The aim is to find the share of Ni replaced by Pd that brings the Young's modulus of Ni (fcc) to 144 GPa with a tolerance of 7 GPa. Calculations are carried out at the PBEsol level in the unnamed code. No settings other than 0, 25, 50, 75 and 100 % were included in the calculations.

The search begins at 75 %, where the value is 188 GPa. As the result lies above the target and the direction of change is not yet known, a second calculation is carried out at 50 %. It gives 220 GPa.

The last step went the wrong way, so 100 %, on the other side, is tried next, returning 142 GPa. Agreement with 144 GPa is thus achieved within the tolerance, concluding the search after three runs.